Candidates are calculated one after another until one has a Young's modulus of 147 GPa, within 10 GPa. The pool holds 11 crystals of space group Amm2. The method is PET-OMAD-S in UPET.

The following table shows the volume per atom for each candidate. The values come from earlier calculations.

```
candidate,volume per atom (Å³)
Ca2CdSb,28.806
Si15C,18.518
Nb6B3C,12.203
Zn4Te3Se,26.575
Nb3B2C,11.909
AgAu2Pt3,15.880
YSc3In2N6,12.209
NbW2CN2,10.392
La2Al4Cu3Ag3,18.042
Ti3W3Si4,14.280
Nb3CN2,11.505
```

Earlier results for crystals of space group Amm2 show a trend. Those with a larger volume per atom mostly have a lower Young's modulus. This guides the choice of candidate.

Candidate one is NbW2CN2. The calculated value is 468 GPa.

This is above the target. The next candidate should have a larger volume per atom. The choice is Zn4Te3Se (26.575 Å³), which gives 61 GPa.

The value is too low. The search moves to a smaller volume per atom. For Si15C, with 18.518 Å³, the result is 139 GPa.

This is the crystal sought. The search stops after three runs.